### How to set the pressure so that Sn (I4_1/amd) reaches a chosen lattice parameter a

At what pressure does Sn (I4_1/amd) reach a lattice parameter a of 5.739 Å, to within 0.004 Å? Calculations with LDA in SIESTA can settle this. The choice is limited to 0, 1, 2 and 3 GPa, so any answer has to be one of those.

The run at 0 GPa is the starting point, and it yields 5.797 Å.

At this point the result is too high. The physics helps here: pressure usually shortens the lattice parameters. So 1 GPa is the sensible next step, and it returns 5.767 Å.

A linear estimate from the last two runs says about 1.9 GPa. So the next run is at 2 GPa, the nearest available, giving 5.740 Å.

So 2 GPa does it, with 5.740 Å. That took three runs in total.